This search determines the pressure that brings the density of La4NiPdO8 (C2/m) to 6.795 g/cm³, within 0.020 g/cm³. Calculations use PET-OMat-S and are performed in UPET 0.3.1. Runs are available only at the following settings: 0, 1.5, 3 and 4.5 GPa.

At 0 GPa, the calculated value is 6.578 g/cm³. Because pressure raises the density, and the value obtained so far is too low, the search moves to 1.5 GPa. This run gives 6.807 g/cm³.

This meets the target within the tolerance, which concludes the search. An interpolated estimate for reaching exactly 6.795 g/cm³ is 1.42 GPa.